### Screening crystals of space group P-42m for a target mean nearest-neighbour distance

Among 8 crystals of space group P-42m, we look for one whose mean nearest-neighbour distance lies within 0.0200 Å of 1.7830 Å. The calculations use SIESTA at the PBEsol level, one candidate at a time. The table below gives the known mean atomic mass of every candidate.

| candidate | mean atomic mass (u) |
|---|---|
| Si6SnPb | 61.80 |
| LiVCu2S4 | 39.15 |
| Mg3Cd3Sb4 | 89.72 |
| Li2VCuS4 | 32.08 |
| ZnCdHg2S4 | 88.40 |
| Mg3Cd3P4 | 53.40 |
| Al2InBN4 | 29.45 |
| Mg3Cd3As4 | 70.98 |

Among crystals of space group P-42m, a higher mean atomic mass has mostly gone with a larger mean nearest-neighbour distance in earlier results. The search uses this to decide which candidate to try.

First, Si6SnPb is calculated, giving 2.4551 Å. Too high. The next choice is Al2InBN4, whose mean atomic mass of 29.45 u is lower, and it yields 1.7771 Å. The value is close enough to 1.7830 Å, so this is the crystal required.